Locating a crystal with a set defect formation energy among point defects in crystals that contain aluminium

Task: find which of 12 point defects in crystals that contain aluminium has a defect formation energy of 3.48 eV, within 0.40 eV. The defect formation energy is calculated for one candidate at a time with PET-OMat-S+D3(BJ) in UPET 0.3.1. The outward shift of the neighbours of each candidate is known from earlier calculations and is listed below.

```
candidate    crystal structure                                                defect  mean outward shift of neighbours (Å)
Al2InP3                   P3m1            Al vacancy (site 2 of 2), cell of 23 atoms                                 −0.10
AlIn4As4P                  R3m            In vacancy (site 3 of 4), cell of 29 atoms                                 −0.27
AlInBiSb                   R3m                   Al-on-Sb antisite, cell of 28 atoms                                 −0.14
AlGaIn4Sb6                  Pm            In vacancy (site 4 of 4), cell of 23 atoms                                 −0.35
Al4SeS3                   P3m1            Al vacancy (site 3 of 4), cell of 31 atoms                                 −0.65
Al2TeSe                    R3m  Al vacancy (next to 1 Al and 3 Te), cell of 27 atoms                                 −0.71
Al4GaAs5                  Imm2  As vacancy (next to 2 Al and 2 Ga), cell of 29 atoms                                 −0.25
Al4GaP5                   Imm2            Al vacancy (site 1 of 2), cell of 29 atoms                                 −0.18
ScAl2InO6                   R3            Al vacancy (site 1 of 2), cell of 39 atoms                                  0.22
Al4Ga2As3P3                 Pm            Al vacancy (site 2 of 4), cell of 23 atoms                                 −0.17
LuScAlInO6                  R3                   Al-on-Sc antisite, cell of 40 atoms                                 −0.13
Al2O3                      R3m            Al vacancy (6-fold site), cell of 34 atoms                                  0.23
```

In earlier results for point defects in crystals that contain aluminium, outward shifts of the neighbours and defect formation energies mostly moved in the same direction: a larger outward shift of the neighbours, a higher defect formation energy. This trend guides the selection here. The first candidate is the Al vacancy in ScAl2InO6. Its defect formation energy comes out as 11.88 eV. Above target. The next candidate, the In vacancy in AlGaIn4Sb6, has a smaller outward shift of the neighbours of −0.35 Å and returns 2.13 eV. A straight line through the two latest points meets the target near an outward shift of the neighbours of −0.27 Å, so the In vacancy in AlIn4As4P (−0.27 Å) is chosen. Result: 3.68 eV. This is the crystal that was looked for, and the search ends.